Which of 12 films that contain oxygen has an ionisation energy of 7.59 eV, to within 0.20 eV? I answer it with PBE in Quantum ESPRESSO 7.5, one candidate after another. We already have the mean nearest-neighbour distance for every candidate from earlier calculations. They are:

| candidate | crystal structure | film | mean nearest-neighbour distance (Å) |
|---|---|---|---|
| ScTaO4(001) | P2/c | 10.3 Å | 1.941 |
| Y2O3(0001) | R-3c | 7.6 Å | 2.164 |
| Cs2HgO2(110) | I4/mmm | 6.4 Å | 2.334 |
| ZnWO4(001) | P2/c | 7.5 Å | 1.843 |
| LiTaO3(0001) | R-3 | 9.7 Å | 1.946 |
| SnO2(100) | rutile | 12.1 Å | 2.063 |
| Ta2O5(010) | Cmmm | 6.6 Å | 1.939 |
| InGaZnO4(11-20) | R3m | 8.4 Å | 1.968 |
| SrHfCO(11-20) | R3m | 3.4 Å | 2.158 |
| PbSb2O6(11-20) | P-31m | 8.1 Å | 2.022 |
| AlInO3(100) | C2/m | 12.8 Å | 1.862 |
| ZrHfO4(010) | Pmmn | 5.4 Å | 2.067 |

The choice follows a trend from earlier results for films that contain oxygen: a larger mean nearest-neighbour distance mostly comes with a lower ionisation energy. For ZrHfO4(010), the first candidate, the ionisation energy comes out at 4.85 eV. The result falls short, so a crystal with a smaller mean nearest-neighbour distance comes next. For ZnWO4(001) (1.843 Å) I get 7.54 eV. This lies within the tolerance, so the search ends with this crystal after two runs.